Searching crystals that contain lanthanum for a given elastic constant C13

The question now is which of 14 crystals that contain lanthanum has an elastic constant C13 of 56.74 GPa, to within 3.00 GPa. I calculate the elastic constant C13 with PBE in Quantum ESPRESSO 7.5, one candidate at a time.

Earlier calculations give me the formation energy for each candidate, as follows.

```json
[
  {"candidate": "La2AlBiO6", "structure": "R-3", "formation energy (eV/atom)": -2.660},
  {"candidate": "La2PN", "structure": "P4/mmm", "formation energy (eV/atom)": -1.180},
  {"candidate": "NaLaBiI", "structure": "P4/mmm", "formation energy (eV/atom)": -1.084},
  {"candidate": "NaLaO2", "structure": "I4_1/amd", "formation energy (eV/atom)": -2.661},
  {"candidate": "LaBiS3", "structure": "P3m1", "formation energy (eV/atom)": -1.202},
  {"candidate": "NaLaSbI", "structure": "P4/mmm", "formation energy (eV/atom)": -1.178},
  {"candidate": "LaLuO3", "structure": "P3m1", "formation energy (eV/atom)": -3.445},
  {"candidate": "LaAlO3", "structure": "R-3c", "formation energy (eV/atom)": -3.274},
  {"candidate": "LaLuSO2", "structure": "P3m1", "formation energy (eV/atom)": -2.764},
  {"candidate": "NaLaAsI", "structure": "P4/mmm", "formation energy (eV/atom)": -1.266},
  {"candidate": "La2Se2S", "structure": "P-6m2", "formation energy (eV/atom)": -1.810},
  {"candidate": "NaLaPI", "structure": "P4/mmm", "formation energy (eV/atom)": -1.242},
  {"candidate": "NaLiLa2Se4", "structure": "P4/mmm", "formation energy (eV/atom)": -1.664},
  {"candidate": "La2O3", "structure": "P-3m1", "formation energy (eV/atom)": -3.405}
]
```

I rely on a pattern seen earlier for crystals that contain lanthanum: those with a higher formation energy mostly show a lower elastic constant C13.

I start with LaAlO3, whose elastic constant C13 comes out at 88.04 GPa.

Since the value lies above the target, I choose a crystal with a higher formation energy. This is La2AlBiO6 (-2.660 eV/atom), which gives 57.14 GPa.

This is near enough to 56.74 GPa, and I take this crystal as the one sought.